Exercise: matching a density within a set of crystals of space group Pm that contain sulfur

Using UPET and PET-OMat-S, the density of 15 crystals of space group Pm that contain sulfur is calculated candidate by candidate until one reaches 7.177 g/cm³ within 0.100 g/cm³.

We start from the mean atomic mass, which is known for all candidates:

| candidate | mean atomic mass (u) |
|---|---|
| ZnSn5Se5S | 90.5 |
| MgZn3SeS3 | 49.4 |
| ZnCd5Se5S | 87.9 |
| Co2Sb2PS | 70.7 |
| Cd5Te3SeS | 105.6 |
| Ge2TeS | 76.2 |
| ZnCd2HgS4 | 77.4 |
| Cd3Ni3S4 | 64.2 |
| MgMnCu4Si2S8 | 40.4 |
| Zn2SeS | 60.4 |
| Mg3Zn2Cd3S8 | 49.8 |
| Sn2Pb6Se5S3 | 123.2 |
| MgZn3S4 | 43.6 |
| Cd4TeSe2S | 95.9 |
| Zn2Hg2TeSeS2 | 100.3 |

Earlier results for crystals of space group Pm that contain sulfur show that those with a higher mean atomic mass mostly have a higher density. This guides the choice of the next candidate.

To start, we take MgZn3S4, which gives 3.457 g/cm³.

As the value falls short of the target, the next candidate should have a higher mean atomic mass. This is Sn2Pb6Se5S3, at 123.2 u, which gives 7.174 g/cm³.

This is the crystal we were looking for, so the search ends.